Calculations at the HSE06@PBE level with GPAW were used to find the biaxial strain in the (010) plane for which the minimum direct gap of Li2CdSnS4 (Pmn2_1) equals 2.768 eV to within 0.030 eV. All calculations were performed on geometries previously relaxed with r2SCAN. The available settings are restricted to -1.5, 0, +1.5 and +3 %.

At 0 %, a value of 2.999 eV was obtained. As the result exceeded the target and one run does not indicate the direction, a second calculation was performed at +1.5 %, yielding 2.865 eV. From a straight line through the two most recent points, the target is expected at about +2.6 %. The run at +3 %, the nearest available setting, yielded 2.712 eV. Although the target of 2.768 eV is bracketed by the results for the neighbouring settings +1.5 % and +3 %, both deviate from it by more than the tolerance. The best agreement is found for +3 %, with 2.712 eV. By linear interpolation, the target would be reached at roughly +2.5 %.